A target minimum direct gap among crystals of space group R3

We look for a crystal with a minimum direct gap of 3.847 eV, give or take 0.080 eV, among 10 crystals of space group R3. Each candidate is calculated in turn with r2SCAN+rVV10 in the unnamed code.

We start from results that are already available. Earlier calculations give the following values of formation energy for the candidates.

| candidate | formation energy (eV/atom) |
|---|---|
| AlGa5N6 | -0.8719 |
| HfZn2SnO6 | -2.3110 |
| Mg4SiGeSn2O12 | -2.4887 |
| MgZnSn2O6 | -2.0854 |
| NaLiTaNbO6 | -2.8604 |
| LaGaB2O6 | -2.8131 |
| AlGa5As6 | -0.4556 |
| AlGa5P6 | -0.5406 |
| ZrTiZn2O6 | -2.7720 |
| Zn4SiGeSn2O12 | -1.9223 |

In crystals of space group R3, as earlier results show, the minimum direct gap mostly decreases as the formation energy becomes higher. This served as our guide in the search. First we calculate LaGaB2O6 and obtain 4.508 eV. Since the value is too high, the next choice is MgZnSn2O6, with a higher formation energy of -2.0854 eV/atom. Its result is 2.831 eV. The next candidate is chosen with a straight line through the last two results, which meets the target at a formation energy of about -2.5263 eV/atom. This is closest to Mg4SiGeSn2O12 (-2.4887 eV/atom), which gives 3.816 eV. This crystal therefore meets the requirement, which completes the search after three runs.